Searching among crystals of space group P4/mmm for a target formation energy

This part of the report searches 10 crystals of space group P4/mmm for one with a formation energy of -2.07 eV/atom, within 0.09 eV/atom, and the formation energy of each candidate is calculated in turn with vdW-DF-C09 in SIESTA.

The following table gives the mean atomic mass of each candidate, which was known before the search.

```
candidate,mean atomic mass (u)
LiSbS2,48.21
Mg2HfTiO6,37.10
Ba2RuPbO6,67.89
LaCoNiGe2,80.36
NaScTi2O6,25.97
Ba2ZrPbO6,66.91
La2SnPbO6,69.97
BaPd2P2,82.42
Ga2InCu,79.45
Al2Ir,82.06
```

For crystals of space group P4/mmm, earlier results indicate that a higher mean atomic mass usually goes together with a higher formation energy. This helped in deciding which candidate to try. The first candidate is Ba2ZrPbO6, whose formation energy comes out as -2.81 eV/atom. The result is too low, which points to a higher mean atomic mass. The next candidate is therefore Ga2InCu, with a mean atomic mass of 79.45 u, and it gives 0.14 eV/atom. A linear estimate from the last two results places the target near a mean atomic mass of 70.06 u. Among the candidates left, La2SnPbO6 is closest at 69.97 u, and its result is -2.03 eV/atom. This meets the target of -2.07 eV/atom within the tolerance, so the search ends with this crystal after three runs.